# Finding the biaxial strain in the (100) plane at which Al2NiCu (P4/mmm) has the wanted mean nearest-neighbour distance

Using PBE in VASP 6.6.1, we search for the biaxial strain in the (100) plane that brings the mean nearest-neighbour distance of Al2NiCu (P4/mmm) to 2.5219 Å, accepting any result within 0.0002 Å. The setup allows runs at -1, -0.5, 0, +0.5 and +1 % only, and nothing in between.

Our first calculation was done at 0 %. It gives 2.5243 Å. Our current value was too high. Physics helps here: stretching a crystal usually moves its atoms apart. That fixes the side of the next setting, -1 %, and the run there gave 2.5215 Å.

With the target lying between the results at -1 % and 0 %, the next setting is -0.5 %, and it yields 2.5220 Å. This lies close enough to the target value of 2.5219 Å, so no further runs are needed.